## Selection from crystals that contain germanium on the basis of transverse speed of sound

The task is to find which of 11 crystals that contain germanium has a transverse speed of sound of 5.7 km/s, to within 0.1 km/s. The transverse speed of sound is calculated for one candidate at a time with SevenNet-0 in SevenNet. The candidates and their known mean atomic masses are listed below.

```
candidate,mean atomic mass (u)
SiGeSn2O8 (C2/m),39
Co3W3Si2Ge (P-62m),95
GeC (zinc blende),42
Si3Ge3N8 (R3),30
Pd6Si2Ge (P-62c),85
TaVSi2Ge2 (C2),72
Si7GeC8 (R3m),23
Ni8Si3Ge5 (Pm),57
Hf2SiGeO8 (I-4),49
TiNi8Si6Ge (R3),47
Ni2SiGe (Pmn2_1),55
```

Past results for crystals that contain germanium suggest that a higher mean atomic mass mostly means a lower transverse speed of sound, and this is used to guide the search.

1. Si3Ge3N8 was calculated first and gives 5.0 km/s.
2. This is below the target, so a crystal with a lower mean atomic mass was chosen next: Si7GeC8, whose mean atomic mass is 23 u. It gives 5.7 km/s.

The result lies within tolerance of the target of 5.7 km/s, so the search closes with this crystal.